Finding the biaxial strain in the (100) plane that gives Cu3Au7 (C2) a chosen density

Which biaxial strain in the (100) plane gives Cu3Au7 (C2) a density of 15.610 g/cm³, within 0.020 g/cm³? Calculations with PBE, carried out in VASP, settle this. The accessible settings are limited to -3, -1.5, 0, +1.5 and +3 %.

Starting at 0 %, the calculation returns 15.861 g/cm³.

Because stretching a crystal usually lowers its density, the search can respond to a value that is too high in a definite way. It continues with +3 %. That run gives 15.613 g/cm³. This result is within the tolerance. No further run is needed.